In this exercise, we search 12 crystals of three elements for one with a volume per atom of 29.8 Å³, to within 0.7 Å³. Each candidate is calculated separately with PET-MAD-S 1.6 in UPET 0.3.1. We already know the mean atomic mass of all candidates. They are listed below.

```
candidate  structure  mean atomic mass (u)
YTaO4           P2/c                 55.64
SrZnF4        Cmc2_1                 38.17
Co8Si3Ge5         R3                 57.43
Al3InSb4       P-4m2                 85.35
In5Ag2Sn        P4mm                113.57
Cu2PtO4       I4_1/a                 55.17
MgZn3O4        P-43m                 35.56
Pb5Te2S3        R-3m                138.74
ScGa2Au      Heusler                 95.34
SrZrO3          Imma                 45.37
NaAlF4          Cmcm                 20.99
ZrHf3O8         Amm2                 62.89
```

Earlier results tell us something useful here: among crystals of three elements, the volume per atom is mostly larger when the mean atomic mass is higher. The choice of candidates follows this trend.

For ScGa2Au, our first candidate, the calculation gives 17.2 Å³. That is too low, so the next candidate should have a higher mean atomic mass: Pb5Te2S3, with 138.74 u. It gives 29.9 Å³. We are within the tolerance now, so the search stops here with this crystal after two runs.